## Crystals of four elements: a search by effective electron mass

The question is which of 11 crystals of four elements has an effective electron mass of 0.299 mₑ, to within 0.040 mₑ. To answer it, we calculate the effective electron mass candidate by candidate, using PBEsol in VASP. Each candidate's band gap is known from earlier calculations, as shown in this table:

| candidate | structure | band gap (eV) |
|---|---|---|
| NaLi2Bi3S6 | C2/m | 1.34 |
| BaCaHf2O6 | Imm2 | 4.05 |
| Mg5TeSe2S2 | Imm2 | 1.77 |
| Al5Ga3In2N10 | Pm | 1.30 |
| CaBiAsO6 | P312 | 1.62 |
| MgZn3Ge2O8 | R-3m | 1.63 |
| ZrTi2SnO8 | I-4 | 2.35 |
| MgCdHgTe3 | Imm2 | 0.59 |
| SrZn2AsP | P3m1 | 0.53 |
| Sc2AlIn2N5 | C2/m | 1.50 |
| Li2NbPO6 | R3 | 3.26 |

Earlier results for crystals of four elements show that those with a larger band gap mostly have a larger effective electron mass. We use this to guide our choice. We begin with BaCaHf2O6, and the result is 0.798 mₑ. The value is above the target. We move to a smaller band gap and pick Li2NbPO6, with 3.26 eV, which gives 1.732 mₑ. The result for Li2NbPO6 moved away from the target, against the rule of thumb. So the band gap does not decide everything here, and we carry on with the search. We are above the target, which points to a smaller band gap. The next candidate is MgCdHgTe3, with a band gap of 0.59 eV, and it gives 0.059 mₑ. A straight line through the last two results puts the target at a band gap of about 0.97 eV. Of the crystals left, Al5Ga3In2N10 comes nearest, with 1.30 eV, and it gives 0.272 mₑ. So this is the crystal we were looking for, and the search stops here after four runs.